We search for the biaxial strain in the (001) plane that brings the density of Cd6Te3SeS2 (Cm) to 5.75 g/cm³ within 0.01 g/cm³, using Stillinger-Weber in LAMMPS 22 Jul 2025. The available runs cover -2, -1, 0, +1 and +2 % and no settings in between.

The search begins at 0 %, which gives 5.60 g/cm³.

The current result is too low, and stretching a crystal usually lowers its density. The search therefore tries -2 % next and obtains 5.74 g/cm³. That result meets the tolerance, and the search ends after two runs.